This search looked for the pressure that brought the mean nearest-neighbour distance of Ta2ZnO6 (C2/m) to 1.8774 Å, within 0.0010 Å, using CHGNet 0.3.0+D3(BJ) calculations in the chgnet package. Runs were possible only at 0, 5, 10, 15 and 20 GPa.

The first calculation was done at 0 GPa and gave 1.8859 Å. At this point the result was too high. It is known that pressure usually brings the atoms closer together, so the search moved to 10 GPa. This gave 1.8727 Å. From the last two runs, a linear estimate placed the target near 6.4 GPa. The closest setting that could be used was 5 GPa, where the value was 1.8780 Å. This met the target within the tolerance. In all, three runs were made.